The share of N replaced by O is varied for ZrTi3N4 (Cmmm). The aim is a lattice parameter c of 3.055 Å, with a tolerance of 0.001 Å. Quantum ESPRESSO 7.5 computes each run with PBEsol. Only the following settings can be computed: 0, 6.25, 12.5 and 25 %.

The search begins at 0 %. This gives 3.046 Å.

An extreme setting was tried first. The value there is too low. Only one direction is left open. Setting 6.25 % is run next. It yields 3.050 Å.

A linear estimate puts the target at about 14.1 %. The closest setting we can use is 12.5 %. This yields 3.055 Å.

The result is close enough to 3.055 Å. No further run is needed.